Screening of crystals of three elements for a target effective hole mass

Among 10 crystals of three elements, a crystal with an effective hole mass of 0.57 mₑ, within 0.04 mₑ, was sought. The effective hole mass was calculated for one candidate at a time with PBE+D3(BJ) in CP2K. The table below lists the minimum direct gap of each candidate as known from earlier calculations.

```
candidate        minimum direct gap (eV)
MgZn4O5 (R3m)                        0.9
Mg2SnS3 (Immm)                       1.2
ZnSn3O4 (P4mm)                       1.3
LuBO3 (R-3c)                         5.6
RbLaS2 (R-3m)                        2.7
MgAl2S4 (R-3m)                       2.1
Mg2SnBr6 (C2/m)                      2.8
Zn3SeS2 (P3m1)                       1.5
Al2SbP (R3m)                         0.4
Sn3Se2S4 (C2/m)                      0.9
```

The choice of candidates relied on earlier results for crystals of three elements, in which the effective hole mass is mostly larger where the minimum direct gap is larger.

1. For LuBO3, the first candidate, the calculated effective hole mass is 1.32 mₑ.
2. The value lies above the target. RbLaS2, whose minimum direct gap is smaller at 2.7 eV, was calculated next and gives 0.70 mₑ.
3. The linear estimate from the last two results is a minimum direct gap of about 2.1 eV. The closest remaining candidate is MgAl2S4, with 2.1 eV, and it yields 1.25 mₑ.
4. Against the rule of thumb, MgAl2S4 lies further from the target. Other factors than the minimum direct gap evidently matter. The search continues. To lower the result, a candidate with a smaller minimum direct gap was selected: MgZn4O5, with 0.9 eV. It gives 0.55 mₑ.

The result matches the target of 0.57 mₑ within the tolerance, so this is the crystal sought.